## Search among crystals that contain phosphorus for a specified basal-plane thermal expansion coefficient at 300 K

To find which of 12 crystals that contain phosphorus reaches a basal-plane thermal expansion coefficient at 300 K of 19.9 ×10⁻⁶/K (within 0.6 ×10⁻⁶/K), candidates were run one by one with PBEsol in Quantum ESPRESSO 7.5. From earlier calculations, the shear modulus of each candidate is:

| candidate | shear modulus (GPa) |
|---|---|
| Al2SbP (R-3m) | 26.8 |
| BaCd2P2 (P-3m1) | 34.8 |
| MoP (WC type) | 146.8 |
| Na3P (P6_3/mmc) | 15.2 |
| LiBeP (P4/nmm) | 45.4 |
| GaAlP2 (P3m1) | 47.9 |
| AlBP2 (P-4m2) | 74.9 |
| Ca2PCl (R-3m) | 23.6 |
| VP (NiAs type) | 114.5 |
| GaP (wurtzite) | 52.3 |
| YScP2O8 (I-4m2) | 70.6 |
| Al2PN (R-3m) | 55.4 |

Guided by earlier results for crystals that contain phosphorus, where a higher shear modulus mostly came with a smaller basal-plane thermal expansion coefficient at 300 K, the search picks candidates accordingly.

First up is Al2SbP, at 12.2 ×10⁻⁶/K.

The value is below target. A lower shear modulus should help, so Na3P (shear modulus 15.2 GPa) was run next and gives 37.1 ×10⁻⁶/K.

Linear estimate from the last two results: a shear modulus of about 23.2 GPa. The closest candidate left is Ca2PCl, at 23.6 GPa, which yields 19.5 ×10⁻⁶/K.

This is the crystal the search was looking for, so it ends here.